The aim here is to find the strain along [111] under uniaxial stress at which the mean nearest-neighbour distance of CdTe (zinc blende) reaches 2.7984 Å, within 0.0004 Å. This is done with calculations using Stillinger-Weber in LAMMPS. No settings other than -0.5, 0, +0.5 and +1 % can be used in the calculations.

The first run, at 0 %, gives 2.8051 Å. Because stretching a crystal usually moves its atoms apart, and the value at this point is too high, it makes sense to move to −0.5 %. This run gave 2.7986 Å. This result is close enough to the target of 2.7984 Å, and the search stops after two runs.